## Finding the biaxial strain in the (110) plane that gives BeO (P4_2/mnm) a target band gap

Problem: find the biaxial strain in the (110) plane for which the band gap of BeO (P4_2/mnm) is 7.2 eV, within 0.1 eV. Method: calculations with optPBE-vdW, carried out in VASP 6.6.1. Runs are possible at 0, +1.5, +3 and +4.5 % and at no other setting.

The search begins with a run at +3 %, which gives 6.7 eV. The value lies below the target, but from one run we cannot tell which way to move. A run at 0 % gives 7.2 eV. This is within the tolerance of the target, so the search ends here.